At what biaxial strain in the (0001) plane does the maximum zone-centre phonon frequency without LO shift of Al2O3 (R-3c) reach 909.26 cm⁻¹, to within 1.00 cm⁻¹? We answer this with calculations using rigid-ion Morse in LAMMPS. Only the settings -0.8, 0, +0.8 and +1.6 % are open to calculation, so the search proceeds over this list alone.

We begin at -0.8 % and obtain 934.16 cm⁻¹. The first run sat at the very edge of the available settings, and its value came out too high. That leaves only one direction in which to move, so the next run uses 0 %. The result is 925.84 cm⁻¹. From a linear estimate through the last two runs, the target should lie near +1.59 %. The closest setting on offer is +1.6 %, which gives 909.42 cm⁻¹. This is within the tolerance of the target, so the search ends here.